To establish the pressure at which the c-axis thermal expansion coefficient at 300 K of HfO2 (P4_2/nmc) equaled 9.7 ×10⁻⁶/K to within 0.2 ×10⁻⁶/K, a series of PBEsol calculations was run in VASP. Only the settings 0, 2.5, 5 and 7.5 GPa were available for the calculations.

The first run, at 0 GPa, gave 13.3 ×10⁻⁶/K. With the first result too high at an end of the available range, all remaining candidates lay on a single side. 2.5 GPa was tried next and gave 11.9 ×10⁻⁶/K. Drawing a straight line through the last two points gave an estimate of about 6.4 GPa. The nearest available setting was 7.5 GPa, which gave 9.7 ×10⁻⁶/K. This value fell within the tolerance, so the search was concluded after three runs.